Target: a volume per atom of 17.438 Å³ for BaSr3O4 (Pm-3m), within 0.050 Å³. Setting varied: biaxial strain in the (001) plane. Each run is calculated with PBEsol in VASP 6.6.1. The set of permitted settings is limited to -2, -1, 0, +1 and +2 %.

The search starts at 0 %, where the result is 17.956 Å³. It is known that stretching a crystal usually gives it more volume. As the value so far is too high, -1 % is the appropriate next setting. It yields 17.703 Å³.

Drawing a straight line through the last two results puts the target near -2.0 %. The next run uses -2 % and gives 17.456 Å³. The result matches the target 17.438 Å³ within the tolerance, so no further runs are needed.